### Which pressure brings the mean nearest-neighbour distance of Ti2CuW3 (C2) to a set value

For Ti2CuW3 (C2), the mean nearest-neighbour distance is to be brought to 2.596 Å, within 0.002 Å, by choosing the pressure. Calculations with LDA in SIESTA at different settings settle the question. Calculations are available only at 0, 3, 6 and 12 GPa, so the answer has to be chosen from among these settings.

Starting at 6 GPa, the result is 2.578 Å. The result up to now is too low. It is known that pressure usually brings the atoms closer together, so the setting should be changed in that sense, and we therefore try 3 GPa, obtaining 2.586 Å. Taking the last two runs as points on a straight line puts the target at roughly −0.8 GPa. Running at 0 GPa, as near to that as the settings allow, gives 2.595 Å. The result agrees with 2.596 Å to within the tolerance, and no further runs are needed.